The target is a mean nearest-neighbour distance of 2.2147 Å for Ta2NbN3 (R32), with a tolerance of 0.0020 Å. The setting varied is the biaxial strain in the (10-10) plane. Each run uses LDA in VASP. Calculations are available only at -1.6, -0.8, 0, +0.8 and +1.6 %.

A first calculation at 0 % yields 2.2017 Å. A result that is too low calls for a change of setting. The change is chosen because stretching a crystal usually moves its atoms apart. +1.6 % is taken next. It yields 2.2156 Å. The tolerance is met. The search took two runs in total. The runs interpolate to about +1.496 % for a value of exactly 2.2147 Å.